This section determines the strain along [0001] under uniaxial stress required for ScInN2 (P-3m1) to reach a uniaxial stress of −3.7 GPa within 0.8 GPa. All runs were performed in VASP at the PBE level. Only the settings -2.4, -1.2, +1.2 and +2.4 % can be used for the runs.

The first run, at +1.2 %, gave 3.9 GPa.

As the result is too high and more stretching needs more tensile stress, the search was moved accordingly. With −2.4 %, −7.7 GPa was obtained.

A linear estimate from the last two results places the target near −1.2 %. The closest available setting is −1.2 %, which gave −3.9 GPa.

This is within the tolerance of the target, and the search was ended after three runs.